Which of 11 fluorine vacancies in crystals that contain fluorine has a defect formation energy of 4.81 eV, within 0.07 eV? The defect formation energy was calculated with SevenNet-l3i5 in SevenNet, one candidate at a time.

The table lists the maximum shift of a host atom of the candidates, as obtained in earlier calculations.

```
candidate  crystal structure                                               defect  max. shift of a host atom (Å)
Mg3CdF8                 Cmmm           F vacancy (next to 3 Mg), cell of 23 atoms                          0.282
BaSrF4                Pmn2_1  F vacancy (next to 1 Ba and 2 Sr), cell of 23 atoms                          0.152
CaCdF4                  R-3m  F vacancy (next to 3 Ca and 1 Cd), cell of 23 atoms                          0.337
PaNa3F8               I4/mmm                          F vacancy, cell of 23 atoms                          0.372
KH3F4                   R-3c            F vacancy (next to 3 H), cell of 31 atoms                          0.197
BaClF                 P4/nmm                          F vacancy, cell of 23 atoms                          0.118
LaOF                    R-3m                          F vacancy, cell of 23 atoms                          0.084
CaClF               P6_3/mmc                          F vacancy, cell of 23 atoms                          0.186
Na3ZrF8                 Cmcm  F vacancy (next to 1 Na and 1 Zr), cell of 23 atoms                          0.770
Mg3NF3                 Pm-3m                          F vacancy, cell of 27 atoms                          0.080
CaZnF4                I4_1/a                          F vacancy, cell of 23 atoms                          0.320
```

Earlier results for fluorine vacancies in crystals that contain fluorine show that those with a larger maximum shift of a host atom mostly have a lower defect formation energy. This guides the choice of the next candidate.

1. First in line is the F vacancy in KH3F4. Its defect formation energy is 5.89 eV.
2. Since the value is too high, the next candidate should have a larger maximum shift of a host atom. That is the F vacancy in PaNa3F8, at 0.372 Å, and it yields 4.24 eV.
3. A straight-line estimate through the last two results lands at a maximum shift of a host atom of about 0.312 Å. Since the F vacancy in CaZnF4, at 0.320 Å, is closest among the rest, it was run next and gave 5.37 eV.
4. A linear estimate from the last two results points to a maximum shift of a host atom near 0.346 Å. The closest remaining candidate is the F vacancy in CaCdF4, at 0.337 Å, which yields 5.23 eV.

Result: none. Judging by the results so far and the search rule, the maximum shift of a host atom of the wanted crystal should be between 0.337 Å and 0.372 Å. No candidate left to try has a maximum shift of a host atom in that range. The best result, 5.23 eV, belongs to the F vacancy in CaCdF4.